Which of 14 crystals that contain iron has a transverse speed of sound of 3.01 km/s, within 0.10 km/s? The transverse speed of sound is calculated with PET-OMat-S in UPET, one candidate at a time.

The table below gives the known mean atomic mass of every candidate.

\begin{tabular}{lr}
\hline
candidate & mean atomic mass (u) \\
\hline
Fe4NiCu2Pt (Amm2) & 75.5 \\
Al3Fe4Ni (Cmmm) & 45.4 \\
NaFeS2O8 (C2/m) & 22.6 \\
CsFeTe2 (C2/c) & 111.0 \\
HfFe6Si6 (P6/mmm) & 52.5 \\
CrFeTe2 (Imm2) & 90.8 \\
FeRuBi2O6 (R3) & 67.1 \\
FeAu7 (Fm-3m) & 179.3 \\
FeNi2Ir (P-3m1) & 91.4 \\
Mn2FeNi (P4mm) & 56.1 \\
MnFe2Ni3 (C2/m) & 57.1 \\
MnFeCoNi9 (P4mm) & 58.2 \\
FeSe (NiAs type) & 67.4 \\
Fe3RuC4 (R3) & 39.6 \\
\hline
\end{tabular}

Among crystals that contain iron, a higher mean atomic mass has in earlier results mostly gone with a lower transverse speed of sound. The search makes use of this.

1. For the first candidate, HfFe6Si6, the transverse speed of sound is found to be 3.51 km/s.
2. The result exceeds the target, so the search turns to a higher mean atomic mass. With FeSe, whose mean atomic mass is 67.4 u, the value is 1.70 km/s.
3. Since the result is too low, Mn2FeNi is chosen next for its lower mean atomic mass of 56.1 u. The result is 3.02 km/s.

This matches the target of 3.01 km/s within the tolerance, so the search is complete.